### Screening of crystals of space group Amm2 that contain oxygen for a given density of states near the Fermi level

Candidates are taken from 12 crystals of space group Amm2 that contain oxygen and calculated one by one with VASP 6.6.1 at the PBE level, until one has a density of states near the Fermi level within 0.010 states/eV per atom of 0.191 states/eV per atom. Table: volume per atom per candidate, from earlier calculations.

| candidate | volume per atom (Å³) |
|---|---|
| NbWO5 | 13.8 |
| Mg2ZnCuO4 | 12.7 |
| Ba2TiRuO6 | 13.0 |
| Be3CuO4 | 8.5 |
| Zn2CdCuO4 | 14.0 |
| ZrHfS3O | 19.8 |
| CaVSeO2 | 15.9 |
| BaSrRu2O6 | 12.9 |
| ZrGeS3O | 19.0 |
| WGeO5 | 12.8 |
| BaCaRu2O6 | 12.6 |
| IrMoO5 | 13.3 |

Among crystals of space group Amm2 that contain oxygen, a larger volume per atom has mostly gone with a lower density of states near the Fermi level in earlier results, and the search uses this.

The first candidate is BaCaRu2O6. Its density of states near the Fermi level is 0.458 states/eV per atom.

The value is too high. CaVSeO2, whose volume per atom is larger at 15.9 Å³, is calculated next and gives 0.294 states/eV per atom.

Fitting a straight line to the last two points gives a volume per atom of about 18.0 Å³. ZrGeS3O, at 19.0 Å³, is the nearest match left. It yields 0.237 states/eV per atom.

The result exceeds the target. The next choice, ZrHfS3O, has a larger volume per atom of 19.8 Å³ and gives 0.042 states/eV per atom.

No untried candidate has a volume per atom in the interval from 19.0 Å³ to 19.8 Å³, which is where the results so far and the search rule place the wanted crystal. The search therefore ended without finding it. The closest result was 0.237 states/eV per atom, obtained for ZrGeS3O.